Determination of the strain along [1-100] under uniaxial stress that yields a prescribed volume per atom in ZrAl4C4 (P-3m1)

At which strain along [1-100] under uniaxial stress does the volume per atom of ZrAl4C4 (P-3m1) come to 11.75 Å³, within 0.01 Å³? This is determined below with PBE in VASP. The settings considered here are restricted to -3, -2, -1 and 0 %.

An initial run is made at 0 % and results in 11.94 Å³. It is known that stretching a crystal usually gives it more volume. With the current value too high, the calculation was therefore repeated at −1 %, which yielded 11.88 Å³. A straight line through the last two runs reaches the target at about −3.2 %. The nearest available setting, −3 %, gives 11.75 Å³. The target is thus reached within the tolerance, and the search was completed after three runs.

The calculations are summarised below in the order of their execution.

```
strain (%)  volume per atom (Å³)
0                          11.94
−1                         11.88
−3                         11.75
```